# Search over pressure for a prescribed lattice parameter c of MoN (NiAs type)

Calculations with PBE in the unnamed code are carried out at several settings of pressure in order to determine where the lattice parameter c of MoN (NiAs type) reaches 5.6717 Å, within 0.0020 Å. Calculations are available only at the following settings: 0, 2.5, 5, 7.5 and 10 GPa.

The first run, at 0 GPa, gives 5.6888 Å. With the value too high, the relation that pressure usually shortens the lattice parameters determines the side on which to continue. The run at 2.5 GPa returns 5.6794 Å. A straight line through the last two runs reaches the target at about 4.5 GPa. The nearest available setting is 5 GPa, which gives 5.6704 Å. The result matches the target within the tolerance, and the workflow stops after three runs.